This section describes a search: at which biaxial strain in its plane does the mean nearest-neighbour distance of WMo2TeSeS4 (single layer) come to 2.457 Å, within 0.002 Å? The calculations were done with GFN1-xTB, using tblite. We can run the calculation at -3, -1.5, 0, +1.5 and +3 %, and at no other setting.

The search begins at 0 %, with a result of 2.473 Å. The result so far is too high, and stretching a crystal usually moves its atoms apart. On that basis the search continues with -3 %, which returns 2.458 Å. This is within the tolerance, so the search ends here.